We want the density of In3AsP2 (Imm2) to be 4.848 g/cm³, give or take 0.005 g/cm³. The setting we change is the strain along [100] under uniaxial stress. Each run is a PET-OMat-S calculation in UPET. Only a fixed set of settings can be run: 0, +1.5, +3 and +4.5 %.

At +3 %, the first run gives 4.785 g/cm³. The last value was too low. Since stretching a crystal usually lowers its density, the right move is toward 0 %. The result there is 4.850 g/cm³. That is within the tolerance, so the search stops here. Between the runs, interpolation gives about +0.09 % for exactly 4.848 g/cm³.